## A target electronic permittivity among crystals of space group R-3c

Which of these 15 crystals of space group R-3c has an electronic permittivity of 3.98, within 0.10? We find out by calculating one candidate after another with PBEsol in VASP 6.6.1. Earlier calculations give the band gap for each candidate, as follows.

```
candidate  band gap (eV)
LiTaO3               3.2
ScBO3                4.2
AgNO3                1.5
KBe2BO3F2            6.2
GaBO3                4.2
YGaO3                4.1
CaCO3                5.0
YF3                  7.3
ScAlO3               4.0
CaCS3                1.3
Sc2O3                4.2
CdCO3                2.8
SrHfO3               4.1
SrCO3                4.7
ZnSiO3               2.4
```

The choice is guided by earlier results for crystals of space group R-3c, in which a larger band gap mostly meant a lower electronic permittivity.

First candidate: CdCO3. Its electronic permittivity comes out at 3.39. Below target. Next is AgNO3, with a smaller band gap of 1.5 eV. Result: 4.23. The last two results, on a straight line, point to a band gap of about 1.9 eV. ZnSiO3 is closest with 2.4 eV and gives 3.91. That matches the target of 3.98, so this crystal is the one, found after three runs.